Among 10 crystals that contain iron, the aim is to find one with a maximum zone-centre phonon frequency without LO shift of 288.8 cm⁻¹, within 20.0 cm⁻¹. The maximum zone-centre phonon frequency without LO shift is calculated with SevenNet-0 in SevenNet 0.13.0, one candidate at a time.

Previous calculations have determined the volume per atom of all candidates. The table gives these results.

| candidate | structure | volume per atom (Å³) |
|---|---|---|
| Fe2NiCu2 | Immm | 11.4 |
| Fe3NiB4 | Pm | 7.9 |
| ZnCrFeHg | P4mm | 14.7 |
| Fe2CoPtB2 | Cm | 10.0 |
| MgZnFe2F10 | C2 | 13.0 |
| NaFeAsO4 | Pnma | 13.0 |
| Fe2Co3Cu3 | P-4m2 | 11.4 |
| FeHgPt2 | P4/mmm | 16.2 |
| MnFeCo3Ni3 | P-4m2 | 11.0 |
| MnGaFeAs | P2_1 | 13.3 |

Among crystals that contain iron, a larger volume per atom mostly goes with a smaller value of the maximum zone-centre phonon frequency without LO shift, according to earlier results. The search uses this relation.

First, Fe2Co3Cu3 is examined. Its maximum zone-centre phonon frequency without LO shift is 216.2 cm⁻¹. Since the result is too low, a candidate with a smaller volume per atom is chosen. MnFeCo3Ni3 has a volume per atom of 11.0 Å³ and gives 275.7 cm⁻¹. This is the crystal that was looked for. No further candidate needs to be examined.